This section determines, by PET-OMat-S+D3(BJ) calculations in UPET 0.3.1, the biaxial strain in the (001) plane that brings the volume per atom of Ga4Tl4Se7S (Pm) to 27.342 Å³ with a tolerance of 0.050 Å³. Calculations can be run only at the following settings: 0, +1, +2 and +3 %.

Starting at +2 % yields 27.701 Å³.

The value so far is too high. Since stretching a crystal usually gives it more volume, the next setting lies on the side this indicates, and +1 % gives 27.367 Å³.

The result is within tolerance, which concludes the search.